### On the biaxial strain in the (0001) plane required for a given band gap of AlGa5As6 (P3m1)

At what biaxial strain in the (0001) plane does the band gap of AlGa5As6 (P3m1) reach 0.36 eV, to within 0.02 eV? This question is addressed here by calculations with LDA+SOC in GPAW. Relaxation of the crystal structures was carried out in advance with PBEsol. The set of settings at which calculations were possible is limited to -2.4, -1.2, 0 and +1.2 %.

At -1.2 %, the initial run yields 0.45 eV. The value lies above the target. To establish the direction in which to proceed, a second run is made at +1.2 %, with the result 0.17 eV. The last two results, joined by a straight line, indicate a setting of about -0.4 %. The next run uses the closest available value, 0 %, and gives 0.36 eV. The result is therefore within the tolerance, and the search concludes.